# Crystals that contain silicon: screening by density

Calculations with MACE-MPA-0 in MACE are used to identify, among 11 crystals that contain silicon, a crystal with a density of 9.67 g/cm³, within 0.20 g/cm³. Candidates are taken one at a time. The candidates and their known mean atomic mass are listed below.

\begin{tabular}{lrr}
\hline
candidate & structure & mean atomic mass (u) \\
\hline
AlInSiGeO7 & P1 & 32.23 \\
Si3SnO8 & P2 & 27.58 \\
ZrHfSiB & P4/mmm & 77.15 \\
SiGePb2C4 & P3m1 & 70.39 \\
MgSiAs2 & P3m1 & 50.56 \\
NiPt2RuSi4 & Pm & 82.78 \\
Al4CoNi3Si4 & Cm & 37.94 \\
Pt2Si & Pnma & 139.41 \\
TiSiO4 & I4\_1md & 23.32 \\
MnMoSi2 & P2\_1 & 51.76 \\
SiGe3N4O2 & P1 & 33.40 \\
\hline
\end{tabular}

The choice was guided by a trend found in earlier results for crystals that contain silicon: where the mean atomic mass is higher, the density is mostly higher as well. SiGePb2C4 is calculated first and gives 7.90 g/cm³. Since the result is too low, NiPt2RuSi4 is chosen next for its higher mean atomic mass of 82.78 u. Its calculated value is 9.65 g/cm³. This crystal is therefore the one sought.